Among 11 crystals that contain germanium, we look for one whose Debye temperature comes to 597.2 K, with a tolerance of 10.0 K. We compute the Debye temperature candidate by candidate, using PET-OMat-S+D3(BJ) in UPET. The following table shows the volume per atom of the candidates, which earlier calculations provide.

```
candidate       structure  volume per atom (Å³)
SrAlGeH              P3m1                  18.8
Mg2Ge2Sb3As            C2                  29.3
Si2Ge3SnN8             Pm                  12.4
Si3Ge4Pb             Amm2                  23.6
TiPtGe       half-Heusler                  17.4
Ga2CdGeAs4          I-42m                  24.1
Si3Ge3N8               C2                  10.5
Cd2GeSnP4              P1                  23.8
Ge3Sn3N8               R3                  13.2
Si4GeSnN8              Pm                  11.7
Si3Ge2SnN8             Pm                  11.9
```

The choice follows a trend from earlier results. In crystals that contain germanium, the Debye temperature is mostly lower when the volume per atom is larger.

For the first candidate, Si2Ge3SnN8, we obtain 537.0 K. With the result below the target, we turn to a smaller volume per atom. The candidate Si3Ge3N8 has a volume per atom of 10.5 Å³ and gives 786.8 K. A linear estimate from the last two results points to a volume per atom of about 11.9 Å³. Si3Ge2SnN8 comes closest among those left, with 11.9 Å³, and gives 598.0 K. This matches 597.2 K within the tolerance, so the search ends here after three runs.